Target for this search: a formation energy of -2.2045 eV/atom, within 0.1000 eV/atom, among 12 crystals that contain zirconium. Candidates are calculated in turn with LDA in SIESTA.

From earlier calculations, mean nearest-neighbour distance is already known for each candidate:

<table>
<tr><th>candidate</th><th>structure</th><th>mean nearest-neighbour distance (Å)</th></tr>
<tr><td>Zr2TaWSi4</td><td>Pm</td><td>2.534</td></tr>
<tr><td>ZrMoCN</td><td>R3m</td><td>2.192</td></tr>
<tr><td>KZrTiSnO6</td><td>Cm</td><td>1.983</td></tr>
<tr><td>ZrO2</td><td>P2_1/c</td><td>2.075</td></tr>
<tr><td>ZrSe2</td><td>P6_3/mmc</td><td>2.692</td></tr>
<tr><td>Zr2HfS6</td><td>P-3m1</td><td>2.519</td></tr>
<tr><td>Zr2AlIn2CdNi4</td><td>Amm2</td><td>2.537</td></tr>
<tr><td>ZrSnPb2O6</td><td>P4/mmm</td><td>2.204</td></tr>
<tr><td>CaZrTiPbO6</td><td>I-4</td><td>2.070</td></tr>
<tr><td>ZrSnSe4</td><td>Cmmm</td><td>2.638</td></tr>
<tr><td>Zr2Hf2N3</td><td>R3m</td><td>2.231</td></tr>
<tr><td>ZrTi3Te3Se5</td><td>P3m1</td><td>2.639</td></tr>
</table>

In earlier results for crystals that contain zirconium, mean nearest-neighbour distance and formation energy mostly rise together: a larger mean nearest-neighbour distance goes with a higher formation energy. This guides the choice.

1. The search begins with Zr2TaWSi4, which gives -0.6021 eV/atom.
2. Since the result is too high, ZrSnPb2O6 is chosen next for its smaller mean nearest-neighbour distance of 2.204 Å, and it gives -2.2320 eV/atom.

Being within the tolerance, this crystal concludes the search.